Which of 13 films with (110) faces that contain sulfur reaches a minimum direct gap of 1.5 eV, within 0.1 eV? To answer this, the minimum direct gap is calculated with PBEsol in GPAW, one candidate after another. Previous calculations supply the mean nearest-neighbour distance of all candidates considered here, which are listed in the following table.

```
candidate      crystal structure                    film  mean nearest-neighbour distance (Å)
ZnS(110)             zinc blende                  13.3 Å                               2.2870
CaSO4(110)                 F-43m                   6.0 Å                               1.6053
SnS2(110)                  I-42d                   9.7 Å                               2.3543
Sn2SeS3(110)                Imm2                  15.7 Å                               2.5616
InAgS2(110)                I-42d                   6.2 Å                               2.4263
Zn5Se3S2(110)                  –  10 Å, S at the surface                               2.3441
Pb3SeS2(110)              I4/mmm                   6.0 Å                               2.6952
Li2S(110)           antifluorite                   6.1 Å                               2.4057
CaYAsS(110)               P4/mmm                   8.5 Å                               2.8105
GaCuS2(110)                I-42d                   9.4 Å                               2.2492
HfSnS4(110)                 Imma                   5.1 Å                               2.4020
PbSnS2(110)               P4/mmm                   5.9 Å                               2.5923
GeSnSeS(110)              Pmc2_1                   5.8 Å                               2.4655
```

For films with (110) faces that contain sulfur, earlier results indicate that a larger mean nearest-neighbour distance mostly comes with a smaller minimum direct gap. This relation is used to direct the search.

The search opens with PbSnS2(110), for which the minimum direct gap comes to 1.3 eV.

The result lies below the target, so the next candidate should have a smaller mean nearest-neighbour distance. This is GeSnSeS(110), whose mean nearest-neighbour distance is 2.4655 Å, and it yields 1.2 eV.

Against the rule of thumb, GeSnSeS(110) takes the value further from the target, so the mean nearest-neighbour distance evidently does not decide the outcome on its own. The search goes on from here. With the value too low, the next choice is HfSnS4(110), which has a smaller mean nearest-neighbour distance of 2.4020 Å and gives 1.2 eV.

This falls short of the target, and the search therefore turns to a crystal with a smaller mean nearest-neighbour distance, namely Zn5Se3S2(110) (2.3441 Å). Its result is 1.8 eV.

The result lies above the target, so the next candidate should have a larger mean nearest-neighbour distance. This is SnS2(110), whose mean nearest-neighbour distance is 2.3543 Å, and it yields 1.5 eV.

This crystal is therefore the one that was sought, and the search ends here.